In this exercise we ask at which share of Mo replaced by Ta the mean nearest-neighbour distance of Mo4Se5S3 (single layer) reaches 2.5300 Å, within 0.0030 Å. We answer the question with PET-OMat-S calculations in UPET 0.3.1. The set of possible settings is fixed: runs can be made at 0, 25, 50, 75 and 100 %, but not at any other value.

Our first run is at 0 %, and it comes out at 2.4627 Å.

Run one took an extreme setting and fell short. Settings on one side are all that is left. Trying 25 % gives 2.4752 Å.

That moved us towards the target without reaching it, so the next run is further on, at 50 %. It gives 2.4885 Å.

We are closer now, but not yet there, so we continue in the same direction to 75 % and obtain 2.5058 Å.

The result improved but did not reach the target, so we continue to 100 %, where the calculation gives 2.5285 Å.

This lies within the tolerance of the target, so the search ends here.

Here are all the runs from this section, listed in the order they were carried out.

| share replaced (%) | mean nearest-neighbour distance (Å) |
|---|---|
| 0 | 2.4627 |
| 25 | 2.4752 |
| 50 | 2.4885 |
| 75 | 2.5058 |
| 100 | 2.5285 |